## A crystal with a chosen volume per atom among crystals of space group Cm that contain phosphorus

To identify which of 8 crystals of space group Cm that contain phosphorus has a volume per atom of 25.30 Å³ within 0.40 Å³, we calculate the candidates one at a time with PBEsol in VASP. We list the known mean atomic mass of all candidates below.

```
candidate   mean atomic mass (u)
Y2AlGaP4                      50
Al5As3P2                      42
GaAlP2                        40
Mn2PCl                        44
Al2GaBP4                      32
In4AsP3                       78
B6AsP5                        25
Al2In3As4P                    73
```

For crystals of space group Cm that contain phosphorus, earlier results link a higher mean atomic mass to a larger volume per atom in most cases, which directs the search.

A first calculation for B6AsP5 gives 11.88 Å³.

This is too low, so we turn to a crystal with a higher mean atomic mass: Al2In3As4P, with 73 u, gives 25.32 Å³.

This crystal is the one sought, and the search ends.